### Screening crystals of three elements for a given volume per atom

Among 8 crystals of three elements, one is sought whose volume per atom equals 21.450 Å³ to within 0.300 Å³. Calculations with r2SCAN in the unnamed plane-wave code are made for a single candidate at a time.

The candidates, with their previously known mean atomic masses, are these:

```
candidate  structure  mean atomic mass (u)
Ag2HN            R3m                  57.7
Mg2PtSn     P6_3/mmc                  90.6
GaB5As6           Cm                  47.8
TiNbMo2        F-43m                  83.2
MgCo2O4       spinel                  29.5
HfWO5         Pmc2_1                  63.2
La3YO          Pm-3m                 104.3
Ge2N2O          Imm2                  37.9
```

Among crystals of three elements, a higher mean atomic mass has mostly gone with a larger volume per atom in earlier results. This trend is used to choose which candidate to try.

The search starts with Ag2HN, which gives 13.258 Å³.

The value falls short of the target, so the next candidate should have a higher mean atomic mass. La3YO, at 104.3 u, gives 28.008 Å³.

Drawing a straight line through the two latest results gives a mean atomic mass of about 83.6 u. TiNbMo2, with 83.2 u, is the nearest of those remaining and gives 16.188 Å³.

A straight line through the two most recent results gives an estimated mean atomic mass of 92.6 u for the target. Mg2PtSn, whose mean atomic mass of 90.6 u is the nearest available, gives 19.480 Å³.

The search ends without a match. Judging by the results so far and the rule used to guide the search, the sought crystal should have a mean atomic mass between 90.6 u and 104.3 u, yet none of the untried candidates falls within that range. The closest result was that of Mg2PtSn, at 19.480 Å³.